Solution: choosing among crystals of space group R3m by minimum optical phonon frequency

Here the candidates are 11 crystals of space group R3m, and the target is a minimum optical phonon frequency of 54.00 cm⁻¹ within 5.00 cm⁻¹. We compute it with LDA in SIESTA for one crystal at a time.

The mean nearest-neighbour distance of every candidate is already known from previous calculations. The values are collected here:

```
candidate  mean nearest-neighbour distance (Å)
Al2SbP                                   2.439
AlInO3                                   1.923
GaSe                                     2.438
ScZnGaO4                                 1.948
MgSiSeC                                  2.011
CdHgTeSe                                 2.677
ZnHgS2                                   2.364
BaTiO3                                   2.069
Nb3ReS8                                  2.405
BiAs                                     2.828
Al2TeSe                                  2.538
```

For crystals of space group R3m, earlier results suggest a simple rule: a larger mean nearest-neighbour distance usually means a lower minimum optical phonon frequency. We let this rule steer the search.

Our first candidate, BaTiO3, gives 151.42 cm⁻¹.

That is too high, so the next candidate has a larger mean nearest-neighbour distance: CdHgTeSe, with 2.677 Å. It gives 22.92 cm⁻¹.

A straight line through the last two results puts the target at a mean nearest-neighbour distance of about 2.530 Å. Of the crystals left, Al2TeSe comes nearest (2.538 Å), and it gives 53.66 cm⁻¹.

We have found the crystal we were looking for, after three runs.